## Finding the isotropic strain that gives Pt (fcc) a chosen energy above the undeformed crystal

For Pt (fcc) I look for the isotropic strain at which the energy above the undeformed crystal comes to 27 meV/atom, within 6 meV/atom, using r2SCAN calculations in the unnamed plane-wave code. My calculations are limited to the following settings: -3, -2.5, -2, -1.5, -1 and −0.5 %.

I begin at −3 %, which gives 120 meV/atom. So far the result is too high, and I know that the energy rises as the crystal is deformed further. That points me to −2 %. It gives 51 meV/atom. The value moved towards the target without reaching it, so I go further, to −1.5 %. It gives 28 meV/atom. That is within the tolerance, so I stop here.